**Search over pressure for a target lattice parameter c in Bi5Sb3 (R3m)**

At which pressure does the lattice parameter c of Bi5Sb3 (R3m) come to 11.7401 Å, within 0.0400 Å? Calculations with r2SCAN in the unnamed code are used to answer this. Runs are possible at 0, 1.5, 3 and 4.5 GPa only, so the answer has to be one of these settings.

The search begins at 0 GPa, with a result of 12.1156 Å. So far the result is too high, and because pressure usually shortens the lattice parameters, the search moves to 1.5 GPa. There the calculation gives 11.7135 Å. With this value inside the tolerance, the search stops after two runs. By interpolating between the runs, the setting that gives exactly 11.7401 Å comes to about 1.40 GPa.